## Finding the strain along [111] under uniaxial stress that gives MgSe (rock salt) the phonon-limited electron mobility at 300 K across the stress I want

The aim is to locate the strain along [111] under uniaxial stress for which the phonon-limited electron mobility at 300 K across the stress of MgSe (rock salt) comes to 146.8 cm²/(V s) within 0.6 cm²/(V s), using r2SCAN in VASP 6.6.1. For the mobility, the bands were fitted to HSE06 in VASP, and the electron–phonon couplings come from a GGA in Quantum ESPRESSO. Runs are only possible at -3, -2, -1 and 0 %, so the answer has to come from one of those settings.

Starting at -3 %, the calculation yields 152.9 cm²/(V s).

The first run used the setting at the very end of the range, and its result was too high, so the search continued with the settings on the only side left, beginning with -1 %. It gave 147.1 cm²/(V s).

That is within the tolerance of the target, so the search stops here.